The candidates are 8 crystals of space group F-43m that contain oxygen. The goal is a maximum atomic spin moment of 1.72 μB, within 0.01 μB. We calculate the maximum atomic spin moment of one candidate after another, with r2SCAN in the unnamed code.

The table below gives the mean nearest-neighbour distance for each candidate. The values come from earlier calculations.

```
candidate   mean nearest-neighbour distance (Å)
TiNi4SnO8                                 1.944
BaCaInRuO6                                2.143
BaCaGaRuO6                                2.118
TiNi4PbO8                                 1.960
TiNi4SiO8                                 1.824
BaCaAlRuO6                                2.086
BaCaRuBO6                                 1.973
TiNi4GeO8                                 1.876
```

Earlier results for crystals of space group F-43m that contain oxygen show that a larger mean nearest-neighbour distance mostly goes with a larger maximum atomic spin moment. We use this to choose.

First candidate: TiNi4GeO8. Result: 1.64 μB. This is too low, so we need a larger mean nearest-neighbour distance. BaCaAlRuO6 has 2.086 Å. Its result is 1.69 μB. The value is too low. A larger mean nearest-neighbour distance should help, so we try BaCaInRuO6 (2.143 Å). It gives 1.77 μB. From the last two results, a straight line points to a mean nearest-neighbour distance near 2.107 Å. BaCaGaRuO6 is nearest among the rest, at 2.118 Å. It gives 1.72 μB. This crystal fits. The search stops here.